Question: at which pressure does the density of MnFe2Ni9 (Cmmm) reach 8.666 g/cm³, within 0.020 g/cm³? The answer is obtained from MEAM calculations in LAMMPS. Calculations are available only at 0, 3, 6 and 9 GPa.

The first run, at 0 GPa, gives 8.542 g/cm³. It is known that pressure raises the density. As the value so far is too low, the search continued with 6 GPa. The result was 8.807 g/cm³. By a linear estimate from the two latest runs, the target lies at about 2.8 GPa. The run is made at 3 GPa, the nearest possible setting, and gives 8.678 g/cm³. This is within the tolerance of the target, and the search ends.

All runs described above are listed below in the order in which they were carried out.

```
pressure (GPa)  density (g/cm³)
0                         8.542
6                         8.807
3                         8.678
```